# Locating a target value of maximum zone-centre phonon frequency without LO shift among crystals of two elements

This section describes a search among 13 crystals of two elements for a maximum zone-centre phonon frequency without LO shift of 2134.72 cm⁻¹ (tolerance 10.00 cm⁻¹). Candidates were calculated sequentially with vdW-DF-C09 in SIESTA.

The volume per atom of each candidate, as known from earlier calculations, is listed in the table below.

\begin{tabular}{lrr}
\hline
candidate & structure & volume per atom (Å³) \\
\hline
Si3Sn & P3m1 & 23.80 \\
TaIr3 & Cu3Au type & 14.74 \\
GaBi & zinc blende & 32.60 \\
TiSi & NiAs type & 14.79 \\
Mg3P2 & P-3m1 & 19.66 \\
TaTe2 & P6\_3/mmc & 26.56 \\
CdCl2 & R-3m & 23.93 \\
BiSb & R3m & 33.10 \\
MnBr2 & rutile & 25.45 \\
Mg2Si & antifluorite & 21.54 \\
TaS2 & CdI2 type & 18.44 \\
Mg3As2 & P-3m1 & 21.44 \\
NaN3 & R-3m & 14.30 \\
\hline
\end{tabular}

Among crystals of two elements, a larger volume per atom has in earlier results mostly gone with a lower maximum zone-centre phonon frequency without LO shift. The selection of candidates was guided accordingly.

1. Starting with Si3Sn, the calculated maximum zone-centre phonon frequency without LO shift is 461.60 cm⁻¹.
2. This is too low, so a crystal with a smaller volume per atom was chosen next: NaN3, with a volume per atom of 14.30 Å³. It gives 2133.62 cm⁻¹.

The search thus ends with this crystal, whose value agrees with the target of 2134.72 cm⁻¹ within the tolerance.